### Locating a chosen Young's modulus among crystals that contain zinc

Calculations with SevenNet-0, carried out in SevenNet 0.13.0 for one candidate after another, are used to find which of 11 crystals that contain zinc has a Young's modulus of 54.6 GPa within 5.0 GPa.

As a starting point, the volume per atom of each candidate is taken from earlier calculations and shown in the table.

```
candidate         volume per atom (Å³)
TiZnO3 (R-3c)                     10.6
ZnBeS2 (I-42d)                    17.1
ZnBe3SO3 (Pm)                     10.1
EuZn2AsP (P3m1)                   21.0
Mg2Zn3CdO6 (R3)                   13.0
MgZn5S6 (R3)                      20.7
MgZnO2 (Cmmm)                     12.9
MgZn2CdO4 (R3m)                   13.5
ScZnAlO4 (R3m)                    11.1
ZnAlGaSe4 (I-4)                   25.0
Zn2GeSnAs4 (I-4)                  24.9
```

Earlier results for crystals that contain zinc show that those with a larger volume per atom mostly have a lower Young's modulus. This trend guides the choice of candidates.

For ScZnAlO4, the first candidate, the calculation gives 168.6 GPa.

Above the target as it is, this result calls for a crystal with a larger volume per atom. The choice falls on EuZn2AsP, with 21.0 Å³, which gives 58.2 GPa.

The crystal sought is therefore this one, found within the tolerance of the target after two runs.